The question is which strain along [100] under uniaxial stress gives In6Se7 (P2_1/m) a volume per atom of 27.244 Å³, to within 0.020 Å³, and it is answered by PBE calculations in VASP. Here the available settings are -2, -1, 0, +1 and +2 %, and results exist for no others.

At -2 %, the first run gives a value of 27.028 Å³. As the value we have is too low, we use the fact that stretching a crystal usually gives it more volume to decide where to go next. This points to 0 %, for which the calculation gives 27.211 Å³. This moved towards the target but fell short, so we go further, to +2 %, and obtain 27.406 Å³. The target now lies between the results at 0 % and +2 %, so the next run is at +1 %, between the two. It gives 27.302 Å³. The search therefore stops without success. The results for 0 % and +1 %, two neighbouring settings, enclose 27.244 Å³, but neither is within the tolerance. We report 0 % as the closest, with 27.211 Å³, and note that a straight line between the two results reaches the target at about +0.4 %.